## Searching among crystals that contain tantalum for a given mean nearest-neighbour distance

This section searches 11 crystals that contain tantalum for a crystal with a mean nearest-neighbour distance of 2.57 Å, to within 0.03 Å. Each candidate in turn is calculated in MACE 0.3.16 with MACE-MPA-0+D3(BJ). The table below lists the mean atomic mass of each candidate, which is already known.

| candidate | structure | mean atomic mass (u) |
|---|---|---|
| ScTiTaO6 | P4_2nm | 41.09 |
| TiTa2SnO8 | I-42m | 54.71 |
| KNaTaNbO6 | F-43m | 43.19 |
| ScTaPb2O6 | P2_1/c | 73.63 |
| TaNb3Sb4 | Fdd2 | 118.34 |
| Ba2YTaO6 | Fm-3m | 64.05 |
| TaNbP2 | Imm2 | 83.95 |
| Ta3NbO10 | Pm | 56.84 |
| TaBiO4 | Cmmm | 75.65 |
| LaTaO4 | P2/c | 63.98 |
| LaTaO4 | C2/c | 63.98 |

In the search that follows, one guide is the trend seen earlier for crystals that contain tantalum: where the mean atomic mass is higher, the mean nearest-neighbour distance is mostly larger as well.

The first candidate is TiTa2SnO8, whose mean nearest-neighbour distance comes out at 1.95 Å. Below the target as it is, this result calls for a crystal with a higher mean atomic mass. The choice falls on TaNb3Sb4, with 118.34 u, which gives 2.78 Å. Above the target as it is, this result calls for a crystal with a lower mean atomic mass. The choice falls on TaNbP2, with 83.95 u, which gives 2.49 Å. No further candidate remains whose mean atomic mass lies between 83.95 u and 118.34 u, the range in which the results so far and the rule of the search locate a crystal with 2.57 Å. The best approach to it was made by TaNbP2, at 2.49 Å, and the search is concluded.